**Finding a crystal with a given volume per atom among crystals of space group Cm**

Our goal is a crystal with a volume per atom of 27.64 Å³, allowing 0.40 Å³ either way. There are 11 crystals of space group Cm to choose from, and each calculation, done with r2SCAN+rVV10 in VASP 6.6.1, covers one of them.

We already know the mean atomic mass of every candidate, as listed below.

```
candidate,mean atomic mass (u)
Hg2SeS,128.1
Al2Ga2SbN3,44.6
SiGe7,67.1
W3Te5Se,140.9
TaNb3As2P2,83.9
Mo2Te3S,101.1
Sn8Te5S3,105.2
WMoSe2S2,83.6
V4GeSn3,79.1
NaCNO,16.3
W2Se3S,106.1
```

Among crystals of space group Cm, a higher mean atomic mass has mostly gone with a larger volume per atom in earlier results, which tells us where to look.

We start with NaCNO, which gives 13.24 Å³. Since the result is too low, Hg2SeS comes next. Its mean atomic mass of 128.1 u is higher. The calculation gives 27.48 Å³. This crystal meets the target, and we have found it after two runs.